### Searching crystals of three elements for a target minimum direct gap

Among 10 crystals of three elements, we look for one with a minimum direct gap of 3.3 eV, to within 0.1 eV. Candidates are calculated one after another with BLYP in Quantum ESPRESSO 7.5. The crystal structures had been relaxed with PBEsol before these calculations. Each candidate comes with its mean atomic mass, which is already known:

| candidate | structure | mean atomic mass (u) |
|---|---|---|
| Ge3SnTe4 | Cm | 105.88 |
| MgCd3Te4 | P-43m | 108.99 |
| ScGaN2 | R-3m | 35.67 |
| K2TeO3 | P-3 | 42.30 |
| Rb2PtTe2 | Immm | 124.24 |
| Mn2SeS | R-3m | 55.23 |
| ZrHfO4 | R-3m | 55.62 |
| HfSnO4 | R-3m | 60.20 |
| Si3Ge3N8 | R3 | 29.59 |
| ScInO3 | C2/m | 41.55 |

Among crystals of three elements, a higher mean atomic mass mostly goes with a smaller minimum direct gap, as earlier results show. The search uses this to pick candidates.

The first candidate is ScInO3, with a minimum direct gap of 3.1 eV.

Below the target: the next choice is ScGaN2, with a lower mean atomic mass of 35.67 u, giving 2.9 eV.

The rule of thumb fails for ScGaN2, whose result moved away from the target. The mean atomic mass is therefore not the only thing that counts. Since the value fell short of the target, Si3Ge3N8 was chosen for its lower mean atomic mass of 29.59 u. Its result was 3.2 eV.

Its value matches the target of 3.3 eV within the tolerance, so this is the crystal we were looking for.